# Crystals that contain tantalum screened for a given formation energy

This search went through 12 crystals that contain tantalum to find one with a formation energy of -2.4359 eV/atom, within 0.1000 eV/atom, with the formation energy obtained for each candidate in turn from PBEsol calculations in GPAW. The known mean atomic mass of each candidate is given below.

| candidate | structure | mean atomic mass (u) |
|---|---|---|
| ZrTaO4 | I4_1md | 56 |
| Ta2VC3 | P-3m1 | 75 |
| TaW3Si8 | Cmmm | 80 |
| Ti2Ta2NbNi5 | P4/mmm | 84 |
| TaNb2C3 | I4/mmm | 67 |
| Sr4Ti2TaNbO12 | I4/mmm | 46 |
| ZrTa7Si8 | Pmmm | 99 |
| Ta2Co3RhRu2 | C2/m | 105 |
| TiTaSi2 | Cmmm | 71 |
| TaAlOs2 | Heusler | 147 |
| Ti2TaNbB8 | Pmmm | 38 |
| Li2TaNbO6 | P4mm | 38 |

The choice of the next candidate followed earlier results for crystals that contain tantalum, in which a higher mean atomic mass was mostly accompanied by a higher formation energy.

1. The search began with ZrTaO4. Its formation energy was calculated as -3.0170 eV/atom.
2. Since the value was too low, the next candidate had a higher mean atomic mass. This was TiTaSi2, with a mean atomic mass of 71 u, and it gave -0.4497 eV/atom.
3. A linear estimate from the last two results placed the target near a mean atomic mass of 59 u. The closest remaining candidate was TaNb2C3 (67 u), which gave -0.6618 eV/atom.

The search was closed after three runs without a result. Judging by the computed values and the rule used to choose candidates, the wanted mean atomic mass lay between 56 u and 67 u. None of the untried candidates had a mean atomic mass in that interval. ZrTaO4's value of -3.0170 eV/atom was the closest one reached.